Which of 11 crystals of space group R-3m that contain platinum has an elastic constant C12 of 158.4 GPa, within 4.0 GPa? We calculate the elastic constant C12 one candidate at a time with SevenNet-l3i5 in SevenNet 0.13.0. Earlier calculations give the formation energy of each candidate, as the following table lists.

```
candidate   formation energy (eV/atom)
CoNi6Pt                         0.0516
AuPt                            0.0272
Zn2AuPtGe2                     -0.2673
FeNi2Pt                         0.0272
Mg2Pt3O8                       -1.1619
Cd2AuPtGe2                     -0.2299
HgPt6Sn                        -0.1026
In2AuPtGe2                     -0.2645
FeNi4Pt2                        0.0641
CoPtSi2Ge2                     -0.3425
AuHg2PtGe2                     -0.0790
```

Earlier results on crystals of space group R-3m that contain platinum guide the search. In that group, crystals whose formation energy is higher mostly have a higher elastic constant C12.

Mg2Pt3O8 comes first. Its elastic constant C12 is 99.3 GPa. We need a higher formation energy and take CoPtSi2Ge2, with -0.3425 eV/atom. It returns 110.8 GPa. Too low, so we turn to a higher formation energy and pick AuHg2PtGe2 (-0.0790 eV/atom). The result is 49.3 GPa. Contrary to the rule, AuHg2PtGe2 lands further from the target, so other factors besides the formation energy matter. We continue. Since the value is too low, we choose FeNi4Pt2, with a higher formation energy of 0.0641 eV/atom, and obtain 210.8 GPa. Since the value is too high, we choose FeNi2Pt, with a lower formation energy of 0.0272 eV/atom, and obtain 156.2 GPa. The result satisfies the target 158.4 GPa, so the search ends here. It takes five runs.